The question was at which pressure the change in volume per atom of SrMnSn (P4/nmm) came to -5.5 %, within 0.2 %. This was answered by GAM calculations in VASP. The runs were limited to 0.5, 1, 1.5 and 2 GPa. No other settings were possible.

The series began at 0.5 GPa, with a result of -1.5 %. The first run had used a setting at one end of the range, and its result was too high. Only settings on one side were left, so 1.5 GPa came next. It gave -4.3 %. The last two results, joined by a straight line, put the target near 1.93 GPa. The next run was at 2 GPa, the closest available, and gave -5.5 %. That met the target within the tolerance. The search was closed after three runs.